We searched 13 crystals that contain indium for a formation energy of -0.41 eV/atom within 0.04 eV/atom, running r2SCAN in VASP on one candidate at a time. Values of mean nearest-neighbour distance for all candidates were already available from earlier calculations:

\begin{tabular}{lr}
\hline
candidate & mean nearest-neighbour distance (Å) \\
\hline
AlIn7N8 (Pm) & 2.0878 \\
In2SbP (P-4m2) & 2.6561 \\
InNiAg2Au (R3m) & 2.7336 \\
ScGaInN3 (I4mm) & 2.1232 \\
InAu3 (Fm-3m) & 2.8877 \\
La3Zr3In2C2 (P-4m2) & 2.5867 \\
In2HgTe4 (Aem2) & 2.8060 \\
Y2Sc4AlIn3N10 (C2) & 2.2201 \\
InC (P6\_3/mmc) & 2.2270 \\
AlGaInSb3 (P6\_3mc) & 2.6973 \\
InAlN2 (P-6m2) & 2.0539 \\
ScAlIn2N4 (R3m) & 2.2170 \\
Al3In2As4N (Cm) & 2.2885 \\
\hline
\end{tabular}

In earlier results for crystals that contain indium, the formation energy was mostly higher when the mean nearest-neighbour distance was larger. The candidates were chosen with this in mind. The search began with ScAlIn2N4, at -0.80 eV/atom. The value fell short of the target, so we moved to a larger mean nearest-neighbour distance and took Al3In2As4N (2.2885 Å), which gave -0.48 eV/atom. This was too low, so the next candidate had a larger mean nearest-neighbour distance: La3Zr3In2C2, at 2.5867 Å. It gave -0.44 eV/atom. It met the target of -0.41 eV/atom, so no further crystals were examined.